## Search over pressure for a wanted lattice parameter c of InAlSb2 (P-4m2)

Calculations with MACE-MPA-0+D3(BJ) in MACE were used to find the pressure at which InAlSb2 (P-4m2) has a lattice parameter c of 6.2476 Å, within 0.0100 Å. Only 0, 2, 4 and 8 GPa are available as settings for these runs.

The first run, at 8 GPa, gave 6.0796 Å. So far the value is too low. The next setting, 4 GPa, was picked on the side indicated by the fact that pressure usually shortens the lattice parameters, and it gave 6.1874 Å. From a straight line through the last two runs, the target is expected at about 1.8 GPa. The closest available setting is 2 GPa, and it gave 6.2531 Å. That meets the target: at 2 GPa, a value of 6.2531 Å was obtained, after three runs in total.